The task: find, among 15 crystals of space group I4/mmm, a crystal whose bulk modulus is 43 GPa, within 9 GPa. Each candidate gets its own PET-MAD-S 1.6 calculation in UPET 0.3.1. The next table collects the mean nearest-neighbour distance for each candidate, as found in earlier calculations.

```
candidate   mean nearest-neighbour distance (Å)
ReGe2                                     2.682
V3Pd2                                     2.576
HfTa2NbC4                                 2.247
Hf2NbMo2C5                                2.210
BaGe2P2                                   2.720
Nb2Ru                                     2.777
LiHfGe                                    2.703
Ti2NbN3                                   2.109
MgPb2TeSe2                                2.935
Nb4WMo3                                   2.794
Sc2BN3                                    1.654
NbV2Mo2C5                                 2.091
Ta4CN2                                    2.171
Ti2VCN2                                   2.073
Sc3In2N5                                  2.248
```

For crystals of space group I4/mmm, earlier results link a larger mean nearest-neighbour distance to a lower bulk modulus in most cases. We let this steer the search.

The first candidate is NbV2Mo2C5. It gives 261 GPa.

Since the value lies above the target, we move to a larger mean nearest-neighbour distance and take MgPb2TeSe2, at 2.935 Å. It yields 48 GPa.

With this crystal the search is complete after two runs, since it is the one we are looking for.